**Solution: choosing the strain along [11-20] under uniaxial stress that gives Al7Co4Cu3 (P3m1) its wanted volume per atom**

For Al7Co4Cu3 (P3m1), find the strain along [11-20] under uniaxial stress at which the volume per atom comes to 13.24 Å³ within 0.01 Å³. Each run is a calculation with PBE in the unnamed code. Runs can be done only at -1.6, -0.8, 0, +0.8 and +1.6 %.

The first run, at 0 %, gives 13.20 Å³. Here the value is too low. It is known that stretching a crystal usually gives it more volume, so +0.8 % is chosen next. The run gives 13.25 Å³.

Here the result meets the target of 13.24 Å³ within the tolerance, and the search is finished. An interpolation between the runs puts exactly 13.24 Å³ at about +0.640 %.